# Screening films with (100) faces for a specified ionisation energy

Out of 11 films with (100) faces, I looked for one with an ionisation energy of 5.11 eV, within 0.10 eV. Each candidate was calculated in turn using LDA in the unnamed code. The band gap of each candidate is already known from earlier calculations and is listed in the table below.

```
candidate         crystal structure    film  band gap (eV)
Al2GaInN4(100)                  I-4   4.5 Å            0.8
Sr2HfSnO6(100)                 I4/m   8.5 Å            2.6
Te5Se(100)                       C2  17.6 Å            0.4
BaBiClO2(100)                  Cmcm   8.7 Å            1.7
GaIn3Te4(100)                 I-42m   8.2 Å            0.4
TiO2(100)                      C2/m  17.3 Å            2.8
Sr2ZrTiO6(100)                 I4/m  11.1 Å            3.1
Cs2TiIBrCl4(100)               I4mm   7.4 Å            1.5
CeO2(100)                  I4_1/amd   8.5 Å            1.7
ZrTi3O8(100)                   Cmmm   9.7 Å            1.6
SiGeN2O(100)                   P2_1  19.1 Å            3.2
```

Among films with (100) faces, previous results show that the ionisation energy is mostly higher where the band gap is larger, so the choice was guided by the band gap. The calculation for SiGeN2O(100), the first candidate, gives 7.03 eV. The value is above the target, so the next candidate has a smaller band gap. This is ZrTi3O8(100) (1.6 eV), which gives 7.62 eV. ZrTi3O8(100) gives a result further from the target, which goes against the rule of thumb and shows that the band gap is not all that counts. The search continues below. Since the result is too high, I moved to Te5Se(100), whose band gap is smaller at 0.4 eV, and this gives 5.13 eV. As this falls within the tolerance, this crystal is the one sought, and no further crystals were examined.